We're looking among 9 crystals that contain cadmium for one with a band gap of 2.52 eV, give or take 0.10 eV. Each candidate is calculated with HSE06@PBE in GPAW, one after the other. Just so it's clear, the relaxation of the structures was done earlier, with PBEsol. The table gives the mean atomic mass for each candidate, which we have already.

| candidate | mean atomic mass (u) |
|---|---|
| BeCd2Te2Se (P3m1) | 94.67 |
| CdO2 (Pa-3) | 48.14 |
| ZnCd2Te3 (P3m1) | 112.17 |
| RbCdH2I3O (Cc) | 74.57 |
| ZnAl4CdO8 (Cm) | 29.55 |
| Zn3CdHgTe5 (Cm) | 114.71 |
| K2CdSe2O6 (R-3m) | 40.41 |
| Zn2Cd2GeSnO8 (Pmm2) | 48.21 |
| Cd3S3O10 (P2_1) | 37.09 |

Among crystals that contain cadmium, a higher mean atomic mass has mostly gone with a smaller band gap in earlier results, so we can use the mean atomic mass as a guide. First we calculate ZnAl4CdO8. The result is 3.72 eV. We're over the target, so the next candidate should have a higher mean atomic mass. Zn2Cd2GeSnO8 has 48.21 u, and it comes out at 2.23 eV. A straight line through the last two results puts the target at a mean atomic mass of about 44.58 u. Of the crystals left, CdO2 comes nearest with 48.14 u, and it gives 3.04 eV. Think of it as an interval on the number line, from 48.14 u to 48.21 u. That's where the mean atomic mass ought to be, given the results and the rule behind the search. Every untried candidate lies outside it. The nearest point we actually reached is Zn2Cd2GeSnO8, at 2.23 eV, so the search ends there.